This memo records a search for the strain along [110] under uniaxial stress at which SmS (rock salt) has a volume per atom of 22.796 Å³, within 0.020 Å³, using PBEsol in VASP. The set of permitted settings is -2, -1, 0, +1 and +2 %. Runs outside this set are not possible.

At -1 %, the first result is 22.897 Å³. Stretching a crystal usually gives it more volume. With the value too high, this points to -2 % as the next setting. Result: 22.787 Å³. This is within tolerance of the target, and the search ends.